Matching a wanted formation energy within crystals that contain nickel

Out of 10 crystals that contain nickel, we want the one with a formation energy of -0.0906 eV/atom, within 0.0200 eV/atom. Candidates are calculated in turn with PW91, using GPAW 26.7.0. The mean atomic mass of each candidate is already known and listed here.

| candidate | mean atomic mass (u) |
|---|---|
| TiAlNi2 (Heusler) | 48 |
| MnInNi2 (Heusler) | 72 |
| NiPdSi (half-Heusler) | 64 |
| LiNiBrO6 (P312) | 27 |
| Ni2SeS (P3m1) | 57 |
| Ni3Pt (Cu3Au type) | 93 |
| Zn2NiAu (Heusler) | 97 |
| NiSb (rock salt) | 90 |
| FeNi3 (Cu3Au type) | 58 |
| LiZn2Ni (Heusler) | 49 |

For crystals that contain nickel, earlier results point to a pattern: when the mean atomic mass is higher, the formation energy is mostly higher as well. We choose candidates with that in mind. The first candidate is Ni3Pt, and its formation energy comes out as -0.0635 eV/atom. Above the target, so a lower mean atomic mass is next: NiSb with 90 u. Result: -0.0048 eV/atom. Against the rule of thumb, NiSb landed further from the target. The mean atomic mass clearly is not the whole story, so we keep going. Since that is too high, we choose MnInNi2, with a lower mean atomic mass of 72 u, and obtain -0.0886 eV/atom. That matches the target -0.0906 eV/atom within the tolerance, so this is the crystal we wanted.